To find a substitution energy of 2.0 eV within 0.2 eV among 15 mercury-doped crystals, the candidates are calculated one by one with PBEsol in VASP.

Earlier calculations provide the distance to the site's neighbours for all candidates. These values are collected below.

```
candidate   crystal structure                                                               defect  mean distance to neighbours (Å)
InCu3O2                  R-3m                                           Hg-doped, cell of 24 atoms                           2.8050
NaLaO2                   R-3m                                           Hg-doped, cell of 28 atoms                           2.7550
Sc3Al2GaN6                 Cm                                           Hg-doped, cell of 24 atoms                           2.2419
InSb              zinc blende                                           Hg-doped, cell of 32 atoms                           2.7803
Al3Sb2As                 P3m1                                           Hg-doped, cell of 24 atoms                           2.7149
Ga4In2AsP5                 Cm                                           Hg-doped, cell of 24 atoms                           2.5021
AlCdAsSe                  R3m                                           Hg-doped, cell of 28 atoms                           2.6415
NaI                    I4/mmm  Hg-doped, −1.2% biaxial strain in the (001) plane, cell of 32 atoms                           3.2153
InAlN2                  I-42d                                           Hg-doped, cell of 40 atoms                           2.2265
Hf2GaSb3                P-4m2                                           Hg-doped, cell of 24 atoms                           2.9239
Zn2Cd2SeS3               P3m1                                           Hg-doped, cell of 32 atoms                           2.5528
Al2AsPO8                  I-4                                           Hg-doped, cell of 24 atoms                           2.1445
ScAl2InN4                 R3m                                           Hg-doped, cell of 32 atoms                           2.3645
AlInCu2O4                R-3m                                           Hg-doped, cell of 32 atoms                           2.2639
MgAl2S4                  Pnma                                           Hg-doped, cell of 28 atoms                           2.4909
```

For mercury-doped crystals, earlier results indicate that the distance to the site's neighbours and the substitution energy mostly move in opposite directions: a larger distance to the site's neighbours tends to accompany a smaller value of substitution energy. The choice of candidates follows this.

The first candidate is Hg-doped Sc3Al2GaN6, with a substitution energy of 6.2 eV. Because the result is too high, Hg-doped Al3Sb2As is calculated next. Its distance to the site's neighbours of 2.7149 Å is larger, and it yields 1.0 eV. A straight line through the previous two results reaches the target at a distance to the site's neighbours of about 2.6239 Å. Calculating Hg-doped AlCdAsSe, the closest remaining candidate at 2.6415 Å, gives 2.0 eV. This crystal fulfils the condition, which concludes the search.